Search among crystals that contain indium for a given bulk modulus

Which of 10 crystals that contain indium has a bulk modulus of 52.6 GPa, within 5.0 GPa? Runs with r2SCAN+D3(BJ)-ATM in the unnamed plane-wave code test one candidate at a time. Earlier calculations give the mean nearest-neighbour distance of each candidate. The table lists them.

```
candidate,structure,mean nearest-neighbour distance (Å)
GaIn3BiAs3,Amm2,2.62
InBPN,P3m1,1.82
InP,zinc blende,2.55
In2TeS,P3m1,2.69
InSe,R3m,2.65
GaIn3SbAs3,Amm2,2.60
In2SeS,Pmn2_1,2.57
YScInN3,Imm2,2.29
In4SbAsP2,Pmm2,2.61
InSe,P6_3/mmc,2.64
```

For crystals that contain indium, earlier results link mean nearest-neighbour distance and bulk modulus. A larger mean nearest-neighbour distance mostly comes with a lower bulk modulus. The choice below follows this.

InBPN is calculated first. The bulk modulus is 140.3 GPa.

The last result is too high, so the search moves to a larger mean nearest-neighbour distance. YScInN3 (2.29 Å) gives 187.5 GPa.

The result of YScInN3 contradicts the rule of thumb. It lies further from the target. The mean nearest-neighbour distance is not the only factor. The search goes on. Since the value was too high, I went for In2TeS, with a larger mean nearest-neighbour distance of 2.69 Å. It came out at 24.6 GPa.

A linear estimate places the target near a mean nearest-neighbour distance of 2.62 Å. The next candidate is GaIn3BiAs3 (2.62 Å), the closest of those remaining, with a result of 52.7 GPa.

With 52.7 GPa, GaIn3BiAs3 meets the target. The search ends after four runs.